Among 15 crystals of space group R-3m, we search for one with a basal-plane lattice thermal conductivity at 300 K of 23 W/(m K) within 1 W/(m K), calculating each candidate separately with r2SCAN in VASP.

For every candidate, the mean atomic mass is known beforehand, as shown below.

| candidate | mean atomic mass (u) |
|---|---|
| CsScSe2 | 84.0 |
| YSc2In2N5 | 47.8 |
| MgO | 20.2 |
| Mg3Zn2O5 | 28.4 |
| MgZrN2 | 35.9 |
| CsYSe2 | 94.9 |
| KBiTe2 | 125.8 |
| CsLaSe2 | 107.4 |
| Al2CO | 20.5 |
| Mg3Cd2O5 | 37.8 |
| Mg2ZnCdO4 | 36.3 |
| MgHfN2 | 57.7 |
| Sc2AlIn2N5 | 41.7 |
| Mg3ZnSn2O8 | 36.0 |
| BP | 20.9 |

The choice was guided by earlier results for crystals of space group R-3m, among which those with a higher mean atomic mass mostly have a lower basal-plane lattice thermal conductivity at 300 K.

1. We start with CsLaSe2, which gives a basal-plane lattice thermal conductivity at 300 K of 2 W/(m K).
2. Because this is too low, we move to a lower mean atomic mass and calculate CsYSe2, whose mean atomic mass is 94.9 u. This gives 3 W/(m K).
3. Since the value is too low, the next candidate is CsScSe2, with a lower mean atomic mass of 84.0 u. Its result is 3 W/(m K).
4. This is too low, so a crystal with a lower mean atomic mass is next: MgHfN2, whose mean atomic mass is 57.7 u. It gives 23 W/(m K).

This is within the tolerance, and the search ended after four runs with this crystal.